Tuning Cd5SeS4 (R3m) to a target mean nearest-neighbour distance by way of the biaxial strain in the (10-10) plane

For Cd5SeS4 (R3m), the biaxial strain in the (10-10) plane is varied until the mean nearest-neighbour distance is 2.50 Å within 0.01 Å. Each run is a Stillinger-Weber calculation in LAMMPS. Runs are possible only at -1.6, -0.8, 0, +0.8 and +1.6 %.

At +0.8 % the result is 2.54 Å. Current result too high, and stretching a crystal usually moves its atoms apart, so the search moves to −0.8 %. Result: 2.52 Å.

Drawing a straight line through the last two results puts the target near −2.40 %. Next run at −1.6 %, the nearest available, gives 2.50 Å. The search ends with this run, as the result lies within the tolerance.